For 14 crystals that contain arsenic, the task is to find one whose estimated Vickers hardness equals 3.5 GPa within 0.2 GPa, by calculating the estimated Vickers hardness of single candidates in UPET 0.3.1 with PET-MAD-S 1.6.

Earlier calculations provide the volume per atom for every candidate, as shown below.

| candidate | structure | volume per atom (Å³) |
|---|---|---|
| In4SbAs3 | P-43m | 29.967 |
| Al2GaAs2P | P1 | 22.052 |
| Al6Sb3As2P | Cm | 25.662 |
| In6SbAs3P2 | P3m1 | 28.476 |
| B4SbAs3 | P-43m | 14.786 |
| Al4Ga2In2As5N3 | Pm | 18.659 |
| Al4As3P | Pmm2 | 22.307 |
| In6AsP5 | C222 | 26.155 |
| In8Sb3As5 | Pm | 30.766 |
| Al5As2P3 | R3m | 21.456 |
| Al2BAsP2 | P3m1 | 18.318 |
| Al3In3Sb2AsP3 | Amm2 | 25.928 |
| In5SbAsP3 | R3m | 27.919 |
| Al6In2As5N3 | Pm | 18.311 |

The choice of candidates is guided by earlier results for crystals that contain arsenic, in which a larger volume per atom mostly goes with a lower estimated Vickers hardness. Al4As3P was calculated first and yielded 6.3 GPa. To bring the value down, the search moved to a larger volume per atom: In6AsP5, with 26.155 Å³, gave 4.3 GPa. Joining the last two results by a straight line, the target corresponds to a volume per atom of approximately 27.694 Å³. The calculation for In5SbAsP3, the nearest remaining candidate at 27.919 Å³, gave 3.9 GPa. A straight line through the last two results put the target at a volume per atom of about 29.683 Å³. Of the remaining candidates, In4SbAs3 came nearest (29.967 Å³) and gave 3.4 GPa. With this result inside the tolerance, the search among the crystals was concluded after four runs.